The search looks among 13 crystals of space group Immm for one with a volume per atom of 22.874 Å³, within 0.600 Å³. Each candidate is calculated in turn with PBEsol in GPAW.

The table lists the candidates with their known mean atomic mass.

| candidate | mean atomic mass (u) |
|---|---|
| YSc2N3 | 36.81 |
| BaMg2O3 | 38.99 |
| ZnAl2 | 39.78 |
| CrGa4 | 66.18 |
| Sr2Hf2SiCl5 | 73.76 |
| Ge3SnO8 | 38.72 |
| HfSiSn2O8 | 47.67 |
| Rb2NbAsP | 73.95 |
| Ni2RuSi6 | 43.00 |
| Al3GaTe3Se | 76.55 |
| Pt2W | 191.33 |
| SnPb2Se2S | 120.52 |
| SnPb2S3 | 104.88 |

For crystals of space group Immm, earlier results link a higher mean atomic mass with a larger volume per atom in most cases. The choice of the next candidate followed this rule.

The search begins with SnPb2S3, which gives 24.882 Å³.

This is too high. A crystal with a lower mean atomic mass is next. This is Al3GaTe3Se, with a mean atomic mass of 76.55 u. It gives 23.262 Å³.

This is the crystal that was looked for. No further crystals were checked.